# Screening crystals of space group Cm by minimum optical phonon frequency

Which of 12 crystals of space group Cm has a minimum optical phonon frequency of 54.6 cm⁻¹, within 4.0 cm⁻¹? The minimum optical phonon frequency is calculated for one candidate at a time with PET-OMAD-S in UPET. Earlier calculations give the bulk modulus of each candidate:

```
candidate    bulk modulus (GPa)
AlB5As3N3                   165
Al2InBi2As                   45
BeCd4Te3Se2                  47
HfCu2HgSeS3                  73
SiPb2C                       55
SiSnPb                       44
TaNbBi2                     117
Al3Ga2As2P3                  75
TaAgW3                      240
TaAl7CuMo2                  143
Zr2HfMoC4                   242
Al3In2Sb2P3                  61
```

Earlier calculations on crystals of space group Cm show bulk moduli and minimum optical phonon frequencies rising mostly together: a higher bulk modulus tends to come with a higher minimum optical phonon frequency. The search relies on this.

The search starts with SiSnPb, which yields 31.8 cm⁻¹. To raise the value, the next choice has a higher bulk modulus: Al3Ga2As2P3, with 75 GPa, giving 71.7 cm⁻¹. By a linear estimate, the target corresponds to a bulk modulus of about 62 GPa. The next candidate is Al3In2Sb2P3, nearest at 61 GPa, which gives 55.2 cm⁻¹. With this result, the crystal fits the target of 54.6 cm⁻¹, and no further candidates are needed. The search took three runs.